Using PBEsol in VASP, we look for the thickness of a film with (110) faces at which the density of states near the Fermi level of AlCoCu (half-Heusler) comes to 0.938 states/eV per atom, with a tolerance of 0.005 states/eV per atom. The calculations are possible at 3.9, 5.8, 7.7 and 9.7 Å and at no other setting.

We begin with a run at 7.7 Å, which gives 0.846 states/eV per atom. The value lies below the target. Since a single run does not tell us the direction, we try 3.9 Å next and obtain 0.954 states/eV per atom. The runs at 3.9 Å and 7.7 Å fall on opposite sides of the target. We try 5.8 Å in between and get 0.935 states/eV per atom. The result falls within the tolerance, so no further run is needed.